Finding the share of Si replaced by Ge at which Si5SnN8 (Pm) reaches the wanted density

To see where the density of Si5SnN8 (Pm) comes to 4.675 g/cm³ within 0.060 g/cm³, I varied the share of Si replaced by Ge and calculated each case with PBEsol in VASP 6.6.1. I can't choose the setting freely. The runs can be done at 0, 40, 60, 80 and 100 % and at no other values.

At 40 %, the first result was 4.562 g/cm³. That is too low, and from one run I couldn't tell which way to go, so I tried 80 % next. It gave 5.185 g/cm³. Since the runs at 40 % and 80 % bracket the target, I went to 60 % in between and got 4.848 g/cm³. I could not find a setting within the tolerance. The target, 4.675 g/cm³, lies between what I got for 40 % and for 60 %, which are next to each other in the list. 40 % is closer, with 4.562 g/cm³, and linear interpolation suggests the target would be reached near 48 %.